### ZnCd3Se3S (Pm): biaxial strain in the (001) plane required for a given density

At which biaxial strain in the (001) plane does the density of ZnCd3Se3S (Pm) come to 5.036 g/cm³, within 0.006 g/cm³? This is determined by calculations with PBE in VASP 6.6.1. Only 0, +0.8, +1.6 and +2.4 % are available as settings for the runs.

Run 1 at 0 %: 5.118 g/cm³.

Status: the value is too high. It is known that stretching a crystal usually lowers its density. Setting +1.6 % lies on the side this indicates, and its result is 5.036 g/cm³.

That meets the target of 5.036 g/cm³ within the set tolerance, so no further runs are needed.